# Finding a crystal with a target volume per atom among crystals of two elements

The task is to find, among 14 crystals of two elements, a crystal with a volume per atom of 27.53 Å³ within 0.70 Å³. We calculate one candidate after another with PBE, using VASP 6.6.1. For every candidate, the mean atomic mass is already known. The table shows these values.

```
candidate	mean atomic mass (u)
YbBe5 (F-43m)	36.35
TiH6 (P6/mmm)	7.70
Cd2Se3 (P6/mmm)	92.35
TiSi (Pnma)	37.98
Ge2P (P4/mmm)	58.74
YW3 (P4/mmm)	160.11
BP (Pbcn)	20.89
TeO (P4_2/mmc)	71.80
CdW2 (P6/mmm)	160.03
Te7Se (Fm-3m)	121.52
AlN2 (Pnnm)	18.33
YSi2 (P6/mmm)	48.36
Al2H (P4/mmm)	18.32
GaB (Fd-3m)	40.27
```

The choice follows a trend from earlier results. In crystals of two elements, the volume per atom is mostly larger when the mean atomic mass is higher.

The first candidate is Ge2P, and its volume per atom is 21.86 Å³. Because the result is too low, we move to a higher mean atomic mass and choose Cd2Se3 (92.35 u). Its result is 27.41 Å³. That is close enough to 27.53 Å³, and the search ends with this crystal.